For TaNbSb2O10 (Pm), we look for the biaxial strain in the (100) plane at which the band gap equals 1.237 eV within a tolerance of 0.030 eV. The answer is found by running PBE calculations in CP2K at several settings. Structural relaxation was done in a separate, earlier step with PBEsol, and the values here were computed on the resulting structures. Runs can be carried out at -1.5, -0.75, 0, +0.75 and +1.5 % and at no other settings.

The search begins at 0 %, where the result is 1.100 eV.

The result is too low, but one run cannot show which way the setting should change, so the next calculation is done at +1.5 %. It gives 0.844 eV.

A straight line through the last two runs reaches the target at about −0.80 %. The nearest available setting is −0.75 %, and the run there gives 1.242 eV.

This is within the tolerance of the target, so the search ended here after three runs.

For reference, the following table gives each of these runs in the sequence in which they were performed.

| strain (%) | band gap (eV) |
|---|---|
| 0 | 1.100 |
| 1.5 | 0.844 |
| −0.75 | 1.242 |